Target: a band gap of 1.21 eV, within 0.10 eV. Candidates: 13 crystals that contain cadmium. I calculate them one by one with PBE, in GPAW. The geometries come from an earlier PBEsol relaxation. The table gives the known mean atomic mass of every candidate.

```
candidate,mean atomic mass (u)
Mg3ZnCd4Te8 (I-4m2),101
MgZn2CdS4 (P3m1),49
MnCdAu2Cl6 (R3),77
V2Cd2O7 (C2/m),40
Sc2CdSnO6 (P-6m2),42
MgAl4CdO8 (F-43m),27
MgCdO2 (P-4m2),42
MgCdC2O6 (R-3),26
CdPbTe2 (R-3m),144
ZnBe2Cd3S6 (P1),51
MgCdHg4O6 (P3m1),86
HfCdO3 (C2/m),68
Cd3Pt3Ge2 (Pmm2),133
```

Among crystals that contain cadmium, a higher mean atomic mass has mostly gone with a smaller band gap in earlier results. This guides my choice.

1. The first calculation, for MgZn2CdS4, gives 1.72 eV.
2. That is above the target. Next is HfCdO3, with a higher mean atomic mass of 68 u. Result: 2.50 eV.
3. The result for HfCdO3 moved away from the target, against the rule of thumb. So the mean atomic mass is not all that counts. I continue. Since the value exceeds the target, the search turns to a crystal with a higher mean atomic mass, namely Mg3ZnCd4Te8 (101 u). The result is 1.29 eV.

This crystal meets the target. Done after three runs.